**Selecting among crystals of three elements by minimum direct gap**

Among 13 crystals of three elements, one is to be found whose minimum direct gap equals 3.18 eV within a tolerance of 0.10 eV. The candidates are calculated one after another, with PBE0@PBE in GPAW 26.7.0. The calculations were performed on structures previously relaxed with r2SCAN.

The following table gives the known mean atomic mass of every candidate.

| candidate | mean atomic mass (u) |
|---|---|
| Al3SbAs2 (P3m1) | 59 |
| WTeO6 (Cmmm) | 51 |
| B5Sb3As2 (Imm2) | 57 |
| Si2GeO6 (C222) | 25 |
| Al2SbP (R3m) | 52 |
| SnSiO4 (Pmma) | 35 |
| Zr3HfS8 (P-4m2) | 59 |
| Ga2HgSe4 (I-4) | 94 |
| CdSnO3 (Pnma) | 56 |
| K2PdCl4 (P4/mmm) | 47 |
| Cd2Sn3O8 (C2/m) | 55 |
| WTeO6 (P6/mmm) | 51 |
| CsAuCl3 (I4/mmm) | 87 |

Among crystals of three elements, a higher mean atomic mass has mostly been found to go with a smaller minimum direct gap. The choice of candidates is guided accordingly. B5Sb3As2 is calculated first. The result is 1.98 eV. The value lies below the target. A candidate with a lower mean atomic mass is therefore needed, and K2PdCl4, with 47 u, is calculated, giving 3.87 eV. As the result is too high, Cd2Sn3O8 is taken next, its mean atomic mass of 55 u being higher. The calculation gives 3.54 eV. Since the result exceeds the target, the next candidate should have a higher mean atomic mass. CdSnO3 is chosen (56 u), and 3.20 eV is obtained. This crystal is therefore the one sought, and the search is ended.